Crystals that contain oxygen: looking for a suitable mean nearest-neighbour distance

Here is the search for a mean nearest-neighbour distance of 1.940 Å, within 0.030 Å, among 11 crystals that contain oxygen. The mean nearest-neighbour distance was calculated for one candidate at a time, with LDA in VASP.

The table below lists each candidate together with its mean atomic mass, known beforehand.

```
candidate,structure,mean atomic mass (u)
GeO2,P6_422,34.88
ZrTiPb2O6,Pmm2,64.95
TaNbCu2O6,R32,49.69
VMnO4,Cmcm,28.31
Sr6SnPbO2,P4/mmm,88.36
SrPbO2,Pmc2_1,81.70
ZrSn2Pb3O9,P4/mmm,72.95
Ga2O3,Cc,37.49
ZrTiO4,Pc,33.85
Ba2MgWO6,Fm-3m,57.88
Hf3TiO8,Amm2,59.28
```

Within crystals that contain oxygen, earlier results point to a larger mean nearest-neighbour distance for those with a higher mean atomic mass in most cases, so I used that as a guide.

ZrTiO4 was calculated first and gave a mean nearest-neighbour distance of 1.901 Å. Being below the target, this pointed towards a higher mean atomic mass, so I took Ga2O3 next, with a mean atomic mass of 37.49 u, and got 1.835 Å. Ga2O3 went the wrong way, contrary to the rule of thumb, which shows that the mean atomic mass is not the whole story. With the result too low, I turned to TaNbCu2O6, which has a higher mean atomic mass (49.69 u), and obtained 1.944 Å. So this is the crystal in question, and the search ended after three runs.